Finding a target band gap among crystals that contain indium

Among 13 crystals that contain indium, I searched for a band gap of 0.553 eV within 0.050 eV, running SCAN in VASP for one candidate at a time.

The table lists the candidates and their mean atomic mass, which is known in advance.

| candidate | structure | mean atomic mass (u) |
|---|---|---|
| InBN2 | P-4m2 | 38.41 |
| Y2AlInO6 | R3 | 41.56 |
| In2HgTe4 | I-42m | 134.38 |
| In2Si | antifluorite | 85.91 |
| In4Sb3P | P-43m | 106.94 |
| Al3InSb4 | P-4m2 | 85.35 |
| InBi | rock salt | 161.90 |
| InBiTe2 | R-3m | 144.75 |
| GaInP2 | P-4m2 | 61.62 |
| AlInSbAs | R3m | 84.62 |
| InCuO2 | R-3m | 52.59 |
| In2PN | P-4m2 | 68.66 |
| ScIn3N4 | Pm-3m | 55.68 |

The choice is guided by earlier results for crystals that contain indium, where a higher mean atomic mass mostly came with a smaller band gap.

I started with InCuO2. Result: 0.665 eV.

Since the value is too high, a higher mean atomic mass is needed. ScIn3N4, with 55.68 u, gives 0.529 eV.

That is close enough to 0.553 eV to be within the tolerance, so this crystal is the one sought.